For MgZn2O3 (P3m1), the pressure was sought at which the lattice parameter a equalled 3.1816 Å to within 0.0050 Å. The lattice parameter a was calculated with rigid-ion Morse using LAMMPS. Only the settings 0, 4, 8, 12 and 16 GPa were accessible to the calculations.

The initial setting was 16 GPa, for which 3.1249 Å was obtained. The current value was too low, and because pressure usually shortens the lattice parameters, the search turned to the side this implied. At 8 GPa the result was 3.1664 Å.

A linear estimate put the target at approximately 5.1 GPa. The closest setting that could be used was 4 GPa, where the result was 3.1911 Å. Between the neighbouring settings 4 GPa and 8 GPa the value passed the target of 3.1816 Å, yet both results remained outside the tolerance. Setting 4 GPa gave the closest value, 3.1911 Å, and a straight line through the two results reached the target near 5.5 GPa.